Using VASP and rev-vdW-DF2, we sought the biaxial strain in the (0001) plane at which the volume per atom of InSe (P-6m2) comes to 29.4 Å³, with a tolerance of 0.1 Å³. The calculations are limited to -1.2, 0, +1.2 and +2.4 %.

A first calculation at 0 % yields 29.9 Å³.

The value so far is too high. Since stretching a crystal usually gives it more volume, the next setting is −1.2 %, which gives 29.4 Å³.

This lies close enough to the target of 29.4 Å³, and the search is complete after two runs.